Locating a desired transverse speed of sound among crystals that contain nitrogen

To find a crystal among 10 crystals that contain nitrogen with a transverse speed of sound of 3.39 km/s to within 0.09 km/s, sequential PET-MAD-S 1.6 calculations were carried out in UPET 0.3.1.

The table below gives the known mean atomic mass of each candidate.

\begin{tabular}{lr}
\hline
candidate & mean atomic mass (u) \\
\hline
Ca6AsPN2 (Pmn2\_1) & 37.4 \\
TaWMo2N4 (Pmm2) & 76.6 \\
SiC3N4 (Pm) & 15.0 \\
YAlN2 (P4/mmm) & 36.0 \\
Sc3Ga2InN6 (P2/m) & 39.4 \\
Zr3InN4 (Pm-3m) & 55.6 \\
Ti4CN3 (Pmmm) & 30.7 \\
Sc5InN6 (Cmmm) & 35.3 \\
AlGa3In2N6 (P31m) & 45.8 \\
Cu2NF (P-4m2) & 40.0 \\
\hline
\end{tabular}

Among crystals that contain nitrogen, a higher mean atomic mass had mostly gone with a lower transverse speed of sound in earlier results, and this was used to select the next candidate. The calculation for Sc5InN6, the first candidate, yielded 5.40 km/s. This result was too high, so a crystal with a higher mean atomic mass was taken next: Zr3InN4, with 55.6 u, gave 3.93 km/s. As the result was too high, TaWMo2N4 followed, with a higher mean atomic mass of 76.6 u. It gave 3.24 km/s. The search terminated after three runs without identifying the wanted crystal. Its mean atomic mass was constrained by the results and the guiding rule to lie between 55.6 u and 76.6 u, yet the untried candidates all lay outside this range. The result closest to it was 3.24 km/s, obtained for TaWMo2N4.